Screening of crystals of space group P2/m by Debye temperature

Which of 12 crystals of space group P2/m has a Debye temperature of 431.9 K, within 10.0 K? The Debye temperature is calculated with SevenNet-l3i5 in SevenNet, one candidate at a time. For reference, the volume per atom of each candidate, known from previous calculations, is tabulated here.

| candidate | volume per atom (Å³) |
|---|---|
| HfTiTa2N4 | 10.757 |
| Al4Co3Ni2Ru3 | 12.341 |
| SiGe5 | 23.102 |
| FeNiPt2 | 13.824 |
| Mg4HfSnO8 | 11.559 |
| Mn2FeNi | 10.722 |
| AlGaCu2O4 | 10.763 |
| FeCo2Pt | 12.622 |
| Mg4GaCuO6 | 9.904 |
| FeCoNiPd | 12.343 |
| Mn2CoNi | 10.550 |
| Rb2Cd8AsP5 | 26.640 |

Earlier results for crystals of space group P2/m show that those with a larger volume per atom mostly have a lower Debye temperature. This trend, which holds for crystals of space group P2/m, was used to guide the choice.

1. For FeCo2Pt, taken first, the Debye temperature is found to be 363.3 K.
2. The value falls short of the target. A smaller volume per atom is chosen, that of Mg4GaCuO6 (9.904 Å³), giving 616.8 K.
3. From a straight line through the latest two points, a volume per atom of about 11.886 Å³ is expected. Mg4HfSnO8 (11.559 Å³) is calculated next: 531.0 K.
4. Since the result is too high, FeCoNiPd follows, its volume per atom being larger at 12.343 Å³. It gives 383.2 K.
5. Below target, hence a candidate with a smaller volume per atom: Al4Co3Ni2Ru3 (volume per atom 12.341 Å³) gives 436.1 K.

This result meets the target of 431.9 K, so the crystal sought has been found, after five runs.